Setting the biaxial strain in the (100) plane to reach a chosen volume per atom in ReW (Cmmm)

For ReW (Cmmm), we search for the biaxial strain in the (100) plane that brings the volume per atom to 15.80 Å³. A result within 0.01 Å³ counts as a match. The method is SevenNet-l3i5, and the program is SevenNet. Only the following settings are possible for the runs: -2, -1, 0, +1 and +2 %.

We begin with a run at -2 %. It gives 15.53 Å³. The value so far is too low. We know that stretching a crystal usually gives it more volume. So the next run used -1 %. It gave 15.58 Å³.

The last step went the right way, but not far enough. So we go further, to +1 %. This gives 15.72 Å³. We draw a straight line through the last two results. It meets the target at about +2.1 %. So we run at +2 %, the closest available setting, and get 15.80 Å³. This is within the tolerance, and the search is finished.